Selecting among films with (11-20) faces a crystal with a prescribed surface energy

From 11 films with (11-20) faces, a crystal is to be identified whose surface energy is 0.69 J/m², within 0.05 J/m². The surface energy is obtained one candidate at a time from PET-OMAD-S calculations in UPET 0.3.1.

The table below lists the mean nearest-neighbour distance of each candidate, as obtained in earlier calculations.

```
candidate        crystal structure   film  mean nearest-neighbour distance (Å)
Ga3AlAs4(11-20)                R3m  6.0 Å                                 2.44
In3Au2Sn(11-20)                R3m  4.6 Å                                 2.82
CsLuS2(11-20)             P6_3/mmc  7.9 Å                                 2.75
GaIn2P3(11-20)                P3m1  8.1 Å                                 2.43
GeSnPCl(11-20)                 R3m  5.9 Å                                 2.48
InN(11-20)                wurtzite  9.0 Å                                 2.11
AlGaInN3(11-20)               P3m1  9.9 Å                                 1.91
SnPb4Se5(11-20)               R-3m  6.4 Å                                 2.81
RuMo(11-20)                WC type  4.2 Å                                 2.52
Si2Ge5C(11-20)                P3m1  5.6 Å                                 2.21
In2SbP(11-20)                 P3m1  4.4 Å                                 2.57
```

Among films with (11-20) faces, the surface energy has in earlier results mostly fallen as the mean nearest-neighbour distance rises, and the search is guided accordingly.

1. The first crystal calculated is Si2Ge5C(11-20), with a result of 0.83 J/m².
2. Since the value is too high, a candidate with a larger mean nearest-neighbour distance is chosen, namely GaIn2P3(11-20) (2.43 Å). The calculation gives 0.69 J/m².

The search is thus complete: this crystal meets the requirement within the tolerance.